We want to know the share of Co replaced by Cu at which Co5Pd (P4/mmm) has a distance to the site's neighbours of 2.4777 Å, to within 0.0020 Å. The runs below were done with PBEsol in Quantum ESPRESSO. Calculations are available only at the following settings: 0, 5, 10 and 20 %.

The first run, at 5 %, gives 2.4961 Å. Too high. Since one point says nothing about the direction, we make a second run at 10 %, which gives 2.4973 Å. The last step went the wrong way, so the next run is at 0 %, on the other side. It gives 2.4782 Å. Since this is within the tolerance, the search is complete.